The aim is to find, among 10 crystals of space group Pmm2, one with an estimated Vickers hardness of 7.2 GPa, within 0.1 GPa. Candidates are calculated one after another with PBE in VASP.

Earlier calculations give the formation energy for each candidate, as listed below.

| candidate | formation energy (eV/atom) |
|---|---|
| Al2In2SbAsP2 | -0.2876 |
| Al2In2SbAs2P | -0.2861 |
| GaInSbP | -0.1551 |
| AlGaIn2Sb4 | -0.1283 |
| GaInSbAs | -0.1772 |
| Al3BSb2As2 | -0.0282 |
| AlGaSbP | -0.2685 |
| Al3Ga3AsP5 | -0.5003 |
| AlInAsP | -0.3766 |
| Al5GaAs5P | -0.4820 |

Earlier results for crystals of space group Pmm2 show that those with a higher formation energy mostly have a lower estimated Vickers hardness. This guides the choice of the next candidate. The first candidate is Al5GaAs5P. Its estimated Vickers hardness comes out as 6.2 GPa. The value lies below the target, so the next candidate needs a lower formation energy. Al3Ga3AsP5, with -0.5003 eV/atom, gives 7.2 GPa. This crystal is the one that was looked for, and the search ends after two runs.